## Tuning the lattice parameter a of In3AsP2 (Cm) by adjusting the share of In replaced by Ru

This search looks for the share of In replaced by Ru that brings the lattice parameter a of In3AsP2 (Cm) to 15.796 Å, with a tolerance of 0.009 Å, using GFN1-xTB calculations run in tblite. We were able to run the calculations at 0, 5.56, 8.33 and 16.67 %, and at no other settings.

We begin at 5.56 %, which yields 15.730 Å. This is too low, and a single run does not show which way to go. A second run at 0 % gives 15.792 Å. After two runs, the setting 0 % gives 15.792 Å and satisfies the target.